Which of 9 films with (110) faces has an electron affinity of 3.7 eV, to within 0.1 eV? I answer it with PBE+D3(BJ) in CP2K 2026.2, one candidate after another. For the structures, I rely on relaxations done with PBEsol before the present calculations. Earlier calculations give the band gap for each candidate, listed below.

| candidate | crystal structure | film | band gap (eV) |
|---|---|---|---|
| Rb4HCl3(110) | P4/mmm | 6.5 Å | 3.1 |
| GaCuSe2(110) | I-42d | 7.9 Å | 1.2 |
| Mg3ZnO4(110) | P4/mmm | 6.3 Å | 2.3 |
| Ca2ZnN2(110) | I4/mmm | 10.0 Å | 1.0 |
| BaSrBiCl(110) | P4/mmm | 6.6 Å | 0.8 |
| MgS(110) | rock salt | 11.0 Å | 1.6 |
| LiZnN(110) | half-Heusler | 5.2 Å | 0.7 |
| MgO(110) | rock salt | 22.3 Å | 2.1 |
| BP(110) | zinc blende | 11.2 Å | 0.3 |

The choice follows a trend from earlier results for films with (110) faces: a larger band gap mostly comes with a smaller electron affinity.

1. First comes MgO(110). Its electron affinity is 2.6 eV.
2. That is too low, so I take a crystal with a smaller band gap next: MgS(110), whose band gap is 1.6 eV. It gives 3.7 eV.

It falls within the tolerance, so this crystal is the one, found after two runs.